This search goes through 9 crystals that contain thallium to find one with an effective electron mass of 0.526 mₑ within 0.010 mₑ. The calculations use PBEsol in FLEUR, one crystal at a time. Structural relaxation had been done separately, with r2SCAN, prior to the calculations reported here. Previous calculations have established the band gap of each candidate. These values are collected here.

```
candidate,structure,band gap (eV)
Tl2TeS4,I4/m,0.858
TlPbI3,cubic perovskite,1.263
Tl2SiF6,Fm-3m,4.782
TlSbO3,R-3,2.562
KTl2Bi3S6,C2/m,0.789
InTlTeS4,I-4,1.006
NaTlO2,R-3m,0.659
TlAgTe,P4/nmm,0.344
ZnTlF3,cubic perovskite,3.826
```

Among crystals that contain thallium, a larger band gap has mostly gone together with a larger effective electron mass in earlier results. The search uses this as a guide.

For TlPbI3, the first crystal calculated, the result is 0.156 mₑ. That is below the target, so we choose ZnTlF3, whose band gap of 3.826 eV is larger. It gives 0.525 mₑ. It matches the target of 0.526 mₑ within the tolerance, and the search stops after two runs.